## Density of LiInIr4O8 (F-43m) and the biaxial strain in the (001) plane required for a given value

This entry determines, by calculations with PBE in SIESTA 5.4.2, the biaxial strain in the (001) plane that brings the density of LiInIr4O8 (F-43m) to 9.45 g/cm³ within 0.01 g/cm³. Results can be obtained at -2, -1, 0, +1 and +2 % and at no other setting.

The initial run is made at +2 % and gives 9.41 g/cm³.

The last value was too low, and stretching a crystal usually lowers its density. Accordingly, +1 % is tried next and yields 9.47 g/cm³.

Between the adjacent settings +1 % and +2 % the result passes through the target of 9.45 g/cm³, but neither value is within the tolerance. The best available is +1 %, at 9.47 g/cm³. By linear interpolation the target would be reached at about +1.3 %.